The task: find among 14 crystals that contain arsenic one whose effective electron mass is 0.57 mₑ, within 0.01 mₑ. I worked through the candidates one at a time with LDA in GPAW. For each candidate, the band gap is known from earlier calculations. Here are the values.

```
candidate    structure  band gap (eV)
Ca2AsCl           R-3m           0.99
Pb3AsPO8           R3m           3.04
In4AsP3           Pmm2           0.33
Ga3AlAs4         P-43m           0.79
PtAs2             C2/c           0.35
Al4AsP3          I-42m           1.25
B4SbAsP2          Pmm2           0.64
GaBAsN           P-6m2           0.57
InAsO4          I4_1/a           1.65
Ga3AlAs4         I-42m           0.82
Al3GaSb2As2       Cmm2           0.43
Ca3AsN           Pm-3m           0.57
Al4SbAs2P        P-42m           0.56
GaBAsP             R3m           0.50
```

To pick the next candidate, I leaned on a pattern seen in earlier results for crystals that contain arsenic: where the band gap is larger, the effective electron mass is mostly larger as well.

First up is Ga3AlAs4 (I-42m), with an effective electron mass of 0.05 mₑ. The value is too low, so the next candidate has a larger band gap: InAsO4, at 1.65 eV, giving 0.21 mₑ. The result is below the target, so I picked Pb3AsPO8, whose band gap is larger at 3.04 eV. It gives 0.57 mₑ. With this, the search is over: this crystal is the one I was after.